Onset of strong absorption of Ge (P4_32_12) as a function of biaxial strain in the (100) plane

Which biaxial strain in the (100) plane gives Ge (P4_32_12) an onset of strong absorption of 1.825 eV within 0.020 eV? Calculations with r2SCAN (shifted to the revPBE0 gap) in VASP answer this. No settings other than -1.5, 0, +1.5 and +3 % can be run.

The search begins at 0 %, with a result of 2.064 eV. The value is above the target. To see the direction of change, the next run is at -1.5 %, which gives 2.139 eV.

That step moved away from the target. On the other side, +3 % gives 1.823 eV. The tolerance is met, and the search concludes.